The target was a minimum direct gap of 5.395 eV for SiC (zinc blende), within 0.030 eV, reached by varying the shear strain between [001] and [110]. The calculations used GLLB-SC in GPAW 26.7.0. The geometries came from an earlier relaxation with PBE. Runs were possible only at 0, +1.5, +3 and +4.5 %.

Run 1 was made at 0 % and gave 5.601 eV. An initial value above the target, obtained at the limit of the range, left settings on only one side to try. Next was +3 %: 5.321 eV. With the target between the values at 0 % and +3 %, the next setting was +1.5 %. It returned 5.467 eV. No setting met the tolerance. The target of 5.395 eV lay between the results for +1.5 % and +3 %, two neighbouring settings, but neither result came within the tolerance. The closest was +1.5 %, at 5.467 eV. A linear interpolation between the two results reached the target at about +2.2 %.